### Finding the strain along [0001] under uniaxial stress that gives Ga2In3AsP4 (R3m) a prescribed transverse strain

Calculations with SevenNet-0 in SevenNet 0.13.0 are used to determine the strain along [0001] under uniaxial stress at which the transverse strain of Ga2In3AsP4 (R3m) equals 0.24 %, within 0.04 %. The settings at which a calculation may be performed are restricted to -1.5, -0.75, +0.75 and +1.5 %.

A first run is made at +1.5 %, and a value of -0.40 % is obtained.

It is known that a crystal that is stretched in one direction usually shrinks across it. With the current value too low, the setting is therefore moved to +0.75 %, and -0.20 % is obtained.

A straight-line estimate from the last two runs gives approximately -0.90 %. The nearest possible setting, -0.75 %, is taken, and a value of 0.22 % results.

The required value, 0.24 %, is reproduced within the tolerance, and the search is concluded.

The table below lists the runs described above, in the order in which they were performed.

| strain (%) | transverse strain (%) |
|---|---|
| 1.5 | -0.40 |
| 0.75 | -0.20 |
| -0.75 | 0.22 |